**Screening crystals of space group P-4m2 for a target maximum zone-centre phonon frequency without LO shift**

The task is to find, among 10 crystals of space group P-4m2, one whose maximum zone-centre phonon frequency without LO shift is 766.13 cm⁻¹ to within 8.00 cm⁻¹. Each candidate is calculated separately with r2SCAN in GPAW 26.7.0.

From earlier calculations we know the mean nearest-neighbour distance of each candidate. These values are collected below.

```
candidate  mean nearest-neighbour distance (Å)
ScAlAs2                                  2.521
CsKMgSe2                                 2.999
SiGe2Sn                                  2.488
YGaP2                                    2.498
ZnHgSe2                                  2.518
HgCdSe2                                  2.661
CsKMgTe2                                 3.207
TiSiC2                                   1.944
CdZnS2                                   2.394
CsKMgS2                                  2.886
```

Earlier results for crystals of space group P-4m2 show that those with a larger mean nearest-neighbour distance mostly have a lower maximum zone-centre phonon frequency without LO shift. This guides the choice.

For the first candidate, ZnHgSe2, the calculation gives 197.85 cm⁻¹. Since the value is too low, we choose TiSiC2, whose mean nearest-neighbour distance is smaller, at 1.944 Å. Its result is 768.17 cm⁻¹. This is the crystal we were looking for, so the search ends here.